Which of 10 films that contain phosphorus reaches an ionisation energy of 5.50 eV, within 0.04 eV? Each candidate is calculated in turn with PBE in VASP 6.6.1.

The following table gives, for each candidate, the band gap obtained in earlier calculations.

```
candidate,crystal structure,film,band gap (eV)
Al3Ga3Sb3As2P(10-10),P31m,12.5 Å,0.644
Sr3Ca6BiSb2P3(110),–,"9 Å, Sb at the surface",0.327
GaAlP2(11-20),R3m,9.7 Å,1.056
GaP(11-20),wurtzite,9.7 Å,1.591
In5As3P2(11-20),R3m,6.5 Å,0.627
In4AsP2N(11-20),R3m,10.2 Å,0.436
Al2GaP3(010),Cc,11.7 Å,1.224
In2AsP(100),Pmn2_1,8.6 Å,1.003
Ga2SbP(11-20),R3m,4.1 Å,1.437
AlGa3AsP3(010),Cm,3.9 Å,1.909
```

The choice is guided by earlier results for films that contain phosphorus, in which the ionisation energy is mostly higher where the band gap is larger. The calculation for Al3Ga3Sb3As2P(10-10), taken first, yields 4.71 eV. This result is too low, so a crystal with a larger band gap is taken next: Al2GaP3(010), with a band gap of 1.224 eV. It gives 5.61 eV. The last two results, joined by a straight line, point to a band gap of about 1.153 eV. Of the remaining crystals, GaAlP2(11-20), with 1.056 eV, is closest and gives 5.53 eV. This crystal matches the target, and the search ends here.